## Which pressure gives Ga2FeTe4 (P-42m) the wanted density

This section looks for the pressure at which the density of Ga2FeTe4 (P-42m) is 6.140 g/cm³, within 0.040 g/cm³. All runs use MACE-MPA-0 in MACE 0.3.16. The accessible settings are limited to 0, 1.5, 3 and 6 GPa, and no intermediate values can be run.

The search starts at 0 GPa, which gives 5.359 g/cm³. At this stage the value is too low. Given that pressure raises the density, 1.5 GPa is the setting to try next, and it gives 5.582 g/cm³. Drawing a straight line through the last two results points to about 5.3 GPa. At 6 GPa, the nearest setting available, the result is 6.154 g/cm³. Here the result falls within the tolerance, which concludes the search.